### Memo: biaxial strain in the (001) plane needed to reach a target net spin moment per atom for MnCoTe2 (Pmma)

This memo reports a search for the biaxial strain in the (001) plane at which MnCoTe2 (Pmma) has a net spin moment per atom of 0.64 μB, to within 0.01 μB. All runs use AM05 in SIESTA. Prior to the calculations, each structure was relaxed with PBEsol. Runs are available only at -3, -2, -1 and 0 %.

First, at -2 %: 0.57 μB.

Too low. With only one point the direction is unclear, so 0 % was tried next, giving 0.64 μB. With 0.64 μB at 0 %, the target is reached in two runs.